Which biaxial strain in the (001) plane gives Sn2SeS3 (Ima2) an in-plane stress of -0.874 GPa, to within 0.080 GPa? This is determined by calculations with PET-OMat-S in UPET. The choice of setting is restricted to -1, -0.5, +0.5 and +1 %.

The first run, at +1 %, gives 0.748 GPa. Because more stretching needs more tensile stress, a value that is too high calls for a move toward -0.5 %. That run gives -0.421 GPa. A linear estimate from the last two runs puts the target near -1.08 %. The next run is at -1 %, the closest setting available, and gives -0.842 GPa. That meets the target of -0.874 GPa. Search complete.